The search covers 9 crystals of space group P-3m1 and looks for a minimum optical phonon frequency of 85.3 cm⁻¹ ± 3.0 cm⁻¹. Each candidate gets its own PBEsol calculation in GPAW. Each candidate already has a calculated bulk modulus. The values are these:

| candidate | bulk modulus (GPa) |
|---|---|
| Ca3SeO2 | 83.55 |
| K2AgI3 | 19.85 |
| Ta2NbC3 | 337.00 |
| Pb6SeS5 | 57.74 |
| Sr3SeO2 | 70.02 |
| InAuPd2 | 144.44 |
| PdPtTe2 | 125.22 |
| Ba3SeO2 | 59.36 |
| Lu2YF9 | 89.55 |

For crystals of space group P-3m1, earlier results link a higher bulk modulus to a higher minimum optical phonon frequency in most cases. The search uses this to pick candidates. For PdPtTe2, the first candidate, the calculation gives 57.1 cm⁻¹. The value is too low. Next comes InAuPd2, with a higher bulk modulus of 144.44 GPa, and it gives 67.3 cm⁻¹. The result stays under the target. The next candidate, Ta2NbC3, has a higher bulk modulus (337.00 GPa) and gives 110.8 cm⁻¹. No candidate is left to try in the range that matters. The rule guiding the search, together with the results so far, puts the bulk modulus of the wanted crystal between 144.44 GPa and 337.00 GPa. The closest value so far is 67.3 cm⁻¹, for InAuPd2. The search ends here.